Choosing the share of Pb replaced by Ge to tune the lattice parameter b of CdRh2Pb3 (Fmm2)

Using VASP and PBE, we sought the share of Pb replaced by Ge at which the lattice parameter b of CdRh2Pb3 (Fmm2) comes to 8.9115 Å, with a tolerance of 0.0060 Å. No setting other than 0, 33.3, 66.7 and 100 % can be run.

At 100 %, the starting value is 8.8921 Å. Since the first run was already at an end of the range and came out too low, all remaining settings lie on one side. 33.3 % is next and gives 8.9253 Å. From a straight line through the last two runs, the estimate is 61 %. The run at 66.7 %, nearest to it, gives 8.9095 Å. The target, 8.9115 Å, is met within tolerance, and the search ends.